### Screening crystals that contain bismuth for a target effective electron mass

Among 10 crystals that contain bismuth, we look for one with an effective electron mass of 0.75 mₑ, within 0.03 mₑ. The effective electron mass is calculated with PBEsol in GPAW for one candidate after another. The crystal structures used here had been relaxed beforehand with PBE. For each candidate, the table lists the band gap from earlier calculations.

| candidate | band gap (eV) |
|---|---|
| Sc2BiSbTe4Se2 (Pm) | 0.4 |
| BaNb2Bi2O11 (R-3m) | 0.7 |
| GaIn2BiSe6 (R3) | 0.6 |
| Li2NbBiO6 (R-3) | 1.3 |
| LaAl2BiO6 (P4/mmm) | 2.8 |
| ScBBi2O6 (R3) | 2.9 |
| Rb3BiSbCl9 (P3m1) | 2.7 |
| LiBiO3 (R-3c) | 0.6 |
| Ba2TaBiO6 (R-3) | 2.5 |
| ScAlBi2O6 (R3) | 2.9 |

Among crystals that contain bismuth, a larger band gap has mostly gone together with a larger effective electron mass in earlier results, and this guides our choice. The search opens with Rb3BiSbCl9. Its effective electron mass is 0.97 mₑ. The value lies above the target. Moving to a smaller band gap, we calculate Li2NbBiO6, whose band gap is 1.3 eV, and get 0.73 mₑ. That is close enough to the target of 0.75 mₑ, so this crystal is our answer.